Which strain along [001] under uniaxial stress gives Ge3SnTe4 (C2/m) the wanted volume per atom

The question was at which strain along [001] under uniaxial stress the volume per atom of Ge3SnTe4 (C2/m) reached 28.294 Å³, within 0.020 Å³. We answered it with PET-MAD-S 1.6 calculations in UPET. Runs were possible only at -1.6, -0.8, 0, +0.8 and +1.6 %.

The search began at -1.6 %, which gave 27.907 Å³. So far the result was too low. It is known that stretching a crystal usually gives it more volume. That pointed to 0 % as the next setting. The run gave 28.099 Å³.

A straight line through the last two runs reached the target at about +1.63 %. The nearest available setting was +1.6 %. It gave 28.306 Å³. This lay within the tolerance of the target, so we stopped.